The following runs, performed with r2SCAN+rVV10 in VASP 6.6.1, seek the shear strain between [1-100] and [11-20] that brings the mean nearest-neighbour distance of WSeS (P6_3mc) to 2.436 Å, with a tolerance of 0.001 Å. Calculations are available only at the following settings: 0, +1.5, +3 and +4.5 %.

Starting at 0 %, the value obtained is 2.453 Å. At the extreme setting used first, the value was too high. This leaves only the settings on one side to be tried. The run at +3 % gives 2.441 Å.

From the last two runs, a linear estimate puts the target at about +4.2 %. Of the settings available, +4.5 % lies closest, and there the result is 2.436 Å. The deviation from the target is within the tolerance, and the search stops here.

Each of the preceding runs appears below, listed in the order of calculation.

```
strain (%)	mean nearest-neighbour distance (Å)
0	2.453
3	2.441
4.5	2.436
```